Among 12 films that contain aluminium, the search looks for one whose electron affinity comes to 3.45 eV, give or take 0.04 eV, calculating candidates one by one with HSE06@PBE in GPAW. The structures themselves were not optimized in this step but had already been relaxed with PBE. Previous calculations supply the starting point here, namely the band gap of each candidate:

\begin{tabular}{lrrr}
\hline
candidate & crystal structure & film & band gap (eV) \\
\hline
Al2InAs2P(100) & Imm2 & 4.1 Å & 2.58 \\
Al4As3F3(010) & Cm & 5.9 Å & 1.92 \\
Al2GaInN4(11-20) & P3m1 & 4.9 Å & 2.08 \\
Al10Ga5As9P6(100) & – & 10 Å, P at the surface & 1.56 \\
Al5GaAs6(10-10) & P31m & 6.1 Å & 1.55 \\
InAlSb2(11-20) & R3m & 9.1 Å & 1.35 \\
Al2Ga2PN3(110) & Fmm2 & 4.8 Å & 1.81 \\
AlBPN(11-20) & P3m1 & 6.3 Å & 2.72 \\
AlGa2As3(11-20) & P3m1 & 8.1 Å & 1.74 \\
Al2GaP3(11-20) & P3m1 & 3.9 Å & 2.93 \\
Al4GaP5(100) & I-4 & 13.1 Å & 1.49 \\
KAlMo2O8(10-10) & P-3m1 & 9.7 Å & 2.13 \\
\hline
\end{tabular}

Among films that contain aluminium, the band gap and the electron affinity tend to move in opposite directions in earlier results, so a larger band gap points to a smaller electron affinity. This helps decide where to look. For KAlMo2O8(10-10), the first crystal tried, the result is 5.42 eV. The value lies above the target. A larger band gap is needed, and Al2GaP3(11-20), with 2.93 eV, gives 3.45 eV. That is within the tolerance, so this crystal is the one the search was looking for, found after two runs.